Target: formation energy of -3.2013 eV/atom, tolerance 0.1000 eV/atom, among 12 crystals of space group C2/m. Formation energy is computed per candidate, using PBEsol in GPAW 26.7.0. Candidates with their known mean atomic mass:

```
candidate   mean atomic mass (u)
ZnSnO2                        54
Ta2NbC3                       82
NbVGa6                        70
ZrHfTi2O8                     41
TiMnSi2Pb2                    96
PtAs2                        115
TiTa2NbC4                     69
Hf2In2O7                      64
Zr2N2O                        45
Nb2O5                         38
AgAsO2                        54
YSc3In2N6                     45
```

For crystals of space group C2/m, a higher mean atomic mass has mostly gone with a higher formation energy in earlier results. That trend steers the selection.

Starting with AgAsO2, the formation energy comes out as -0.6751 eV/atom. Result too high. Next candidate ZrHfTi2O8, mean atomic mass 41 u, lower than before. Result -3.2556 eV/atom. The result is close enough to -3.2013 eV/atom, so this crystal is the one. Search finished.